At which biaxial strain in the (0001) plane does KLiNb2O6 (R3m) have an effective electron mass of 1.96 mₑ? A deviation of up to 0.01 mₑ is accepted. The search uses SCAN calculations run in VASP. Only the settings -1.6, -0.8, 0 and +0.8 % are available for runs.

The first setting is 0 %. It yields 1.90 mₑ. The result lies below the target. The direction of change is not yet known. A second run follows at -1.6 %. It gives 2.01 mₑ.

The last two results define a straight line. It meets the target near -0.87 %. The next run is at -0.8 %, the nearest available setting, and gives 1.96 mₑ. This value is within the tolerance around the target of 1.96 mₑ. The search is complete after three runs.